We seek the share of Te replaced by Se at which ZnCdTe2 (R3m) attains a lattice parameter a of 4.229 Å to within 0.020 Å, determining it through MACE-MPA-0+D3(BJ) calculations in MACE. It should be kept in mind that the available settings are limited to 0, 25, 50, 75 and 100 %.

The first run, at 0 %, gives 4.466 Å.

A value that is too high at the very end of the range leaves only the settings on one side to be tried, and the search accordingly moved to 25 %, where the result was 4.392 Å.

Linear estimation from the two most recent results places the target near 80 %. The closest setting on offer is 75 %, where the result is 4.228 Å.

With 4.228 Å at 75 %, the target of 4.229 Å is met after three runs.